I tried to identify which of 10 crystals of three elements has a quasiparticle mass enhancement matching 1.26 within 0.05. For this I ran PBEsol+DMFT calculations in w2dynamics, one candidate at a time. For the geometry of each crystal I used structures relaxed earlier with r2SCAN. DMFT describes the paramagnet at 600 K. The table below lists the maximum lasting d-shell moment of each candidate, taken from earlier calculations.

| candidate | structure | max. lasting moment of a d shell (μB) |
|---|---|---|
| InNiAu2 | P4/mmm | 0.14 |
| TaMoSi | Fmmm | 0.14 |
| Co2Ni4Pt3 | C2/m | 1.33 |
| Hf2TiN3 | P2_1/m | 0.14 |
| CoAuSn2 | P-3m1 | 0.17 |
| Al3Co2Ag | P4/mmm | 0.21 |
| Fe2Sn3Pb | Fmm2 | 1.72 |
| Al2CuRu | Cmme | 0.14 |
| Ru2WMo | P4/mmm | 0.14 |
| BaMo2O6 | P-31m | 0.60 |

Since earlier results for crystals of three elements show that a larger maximum lasting d-shell moment mostly means a larger quasiparticle mass enhancement, I used the maximum lasting d-shell moment to decide where to look next. The first candidate I calculated was Co2Ni4Pt3, and its quasiparticle mass enhancement came out as 2.48. To bring the result down, I went to BaMo2O6, which has a smaller maximum lasting d-shell moment (0.60 μB). Its result was 1.72. From a linear estimate based on the last two results, the target should lie near a maximum lasting d-shell moment of 0.16 μB. The closest remaining candidate was CoAuSn2, at 0.17 μB, which gave 1.26. This crystal is the one I was looking for, so the search ended there.